For Ta3SbO10 (P4mm), we look for the pressure that brings the lattice parameter c to 9.2775 Å, within 0.0200 Å. Each run uses PBEsol in VASP 6.6.1. Here the calculations cover 0, 3, 6 and 9 GPa and no other settings.

The first run, at 6 GPa, gives 9.1035 Å.

Right now we are too low. Here the physics helps: pressure usually shortens the lattice parameters. That points us to 0 GPa, which gives 9.4200 Å.

Fitting a straight line to the last two results, we land at roughly 2.7 GPa. The closest setting is 3 GPa, and there we get 9.2668 Å.

We are within the tolerance now, so we can stop. In total it takes three runs.

The table below lists every run from above, in the order we ran them.

```
pressure (GPa)   c (Å)
6               9.1035
0               9.4200
3               9.2668
```